The task is to find, among 11 crystals of the Cu3Au type, a crystal whose lattice parameter a is 4.14 Å to within 0.06 Å. I run PBE calculations in VASP 6.6.1 for one candidate after another. The mean atomic mass of each candidate is already known and is listed below.

| candidate | mean atomic mass (u) |
|---|---|
| ZrV3 | 61.01 |
| BeTe3 | 97.95 |
| SnH3 | 30.43 |
| BeSn3 | 91.29 |
| PbI3 | 146.98 |
| Sn3H | 89.28 |
| ScAs3 | 67.43 |
| TiTa3 | 147.68 |
| OsC3 | 56.57 |
| Mg3Re | 64.78 |
| SiC3 | 16.03 |

Earlier results for crystals of the Cu3Au type show that those with a higher mean atomic mass mostly have a larger lattice parameter a. I use this to guide my choice. The first candidate is SnH3. Its lattice parameter a comes out as 3.34 Å. The value falls short of the target, so I move to BeSn3, whose mean atomic mass of 91.29 u is higher. The calculation gives 4.55 Å. A straight line through the last two results puts the target at a mean atomic mass of about 70.67 u. Of the crystals left, ScAs3 comes nearest, with 67.43 u, and it gives 4.26 Å. From the last two results, a straight line suggests a mean atomic mass near 57.56 u. I take OsC3, the nearest of those left at 56.57 u, and obtain 3.26 Å. Fitting a straight line through the two latest results, I estimate a mean atomic mass of about 66.13 u. No remaining crystal is closer than Mg3Re, with 64.78 u, which gives 4.14 Å. This candidate is the one I wanted, found after five runs.